### Finding the pressure that gives KLaZr2O6 (Pmm2) a target density

This search looks for the pressure that brings the density of KLaZr2O6 (Pmm2) to 5.60 g/cm³, to within 0.01 g/cm³, using PBEsol calculations in VASP. The workflow accepts 0, 2, 4, 6 and 8 GPa as settings and no others.

At 0 GPa, the first run yields 5.40 g/cm³.
The current value is too low. Since pressure raises the density, the next run uses 4 GPa, which gives 5.54 g/cm³.
The last two runs define a straight line that meets the target at about 5.7 GPa. The nearest possible setting, 6 GPa, yields 5.61 g/cm³.
The target of 5.60 g/cm³ is met within the tolerance after three runs.